**Adjusting the density of states near the Fermi level of TiCrC2 (R-3m) by varying the strain along [0001] under uniaxial stress**

Target: a density of states near the Fermi level of 0.57 states/eV per atom for TiCrC2 (R-3m), within 0.01 states/eV per atom, reached by adjusting the strain along [0001] under uniaxial stress. Method: WC, in FLEUR. The structures used here had been relaxed beforehand with a different method, PBEsol. The possible settings for a run are limited to -3.6, -2.4, -1.2 and 0 %, so the answer has to be found among these values.

A first calculation at 0 % returns 0.48 states/eV per atom. At the outer end of the range, the first run fell short of the target. This leaves one direction open, and the protocol continues with −1.2 %. The value obtained there is 0.50 states/eV per atom.

The last step went the right way but not far enough, so the next run is at −3.6 %, further on. It gives 0.57 states/eV per atom. With this the target of 0.57 states/eV per atom is met within the tolerance, and the search is complete.

Each run mentioned above appears once in the table below, in the order of execution.

| strain (%) | DOS within 0.2 eV of the Fermi level (states/eV per atom) |
|---|---|
| 0 | 0.48 |
| −1.2 | 0.50 |
| −3.6 | 0.57 |